## Dependence of the maximum zone-centre phonon frequency without LO shift of MoTeS (R3m) on biaxial strain in the (0001) plane

To locate the biaxial strain in the (0001) plane that brings the maximum zone-centre phonon frequency without LO shift of MoTeS (R3m) to 417.8 cm⁻¹ (tolerance 2.0 cm⁻¹), we carried out a series of PET-OMat-S+D3(BJ) calculations with UPET. Calculations are available only at the following settings: 0, +1.2, +2.4 and +3.6 %.

The first run, at 0 %, gives 427.0 cm⁻¹. A value above the target at the limiting setting restricted the search to the settings on the opposite side. Accordingly, +1.2 % was chosen for the second run, and it gave 422.6 cm⁻¹. Drawing a straight line through the two most recent runs gives an estimate of about +2.5 %. The nearest setting available is +2.4 %, which yields 411.8 cm⁻¹. Neither +1.2 % nor +2.4 %, although adjacent and bracketing the target of 417.8 cm⁻¹, yields a result within the tolerance. The closest is obtained with +1.2 %, at 422.6 cm⁻¹. A linear estimate between the two results gives about +1.7 % for the point at which the target would be met.